# Share of Br replaced by Cl required for a target band gap in CsRbSnBr6 (F-43m)

Calculations with rev-vdW-DF2 in VASP were used to find the share of Br replaced by Cl at which the band gap of CsRbSnBr6 (F-43m) came to 2.094 eV, to within 0.060 eV. The geometries used here came from an earlier relaxation with PBE. Runs were available for 0, 33.3, 66.7, 83.3 and 100 %, and only for these.

The search began at 66.7 %, which gave 1.907 eV. A second run was made at 100 %, because the value was too low and one run did not show the direction. This run gave 2.485 eV. A straight line through the last two runs reached the target at about 77 %. The nearest available setting was 83.3 %, which gave 2.100 eV. This was within the tolerance, and the search ended after three runs.